Our task is to find the strain along [001] under uniaxial stress at which Pb2SeS (P4/mmm) has a band gap of 0.243 eV, within 0.004 eV. Calculations with PBE, run in GPAW with local orbitals, will answer it. The crystal structures used here had been relaxed beforehand with PBEsol. Only the settings -2, -1, 0, +1 and +2 % are open to calculation, and no values in between can be tried.

The first run, at −2 %, gives 0.174 eV. An extreme setting was used first, and it produced a value below what we want. The search can only go one way from there. The next run, with −1 %, gives 0.204 eV. The last two points, joined by a straight line, reach the target at about +0.3 %. At 0 %, the nearest setting, the result is 0.227 eV. Drawing a straight line through the last two results, we expect the target at roughly +0.7 %. We run at +1 %, the closest available setting, and obtain 0.243 eV. This is within the tolerance, and the search ends here after four runs.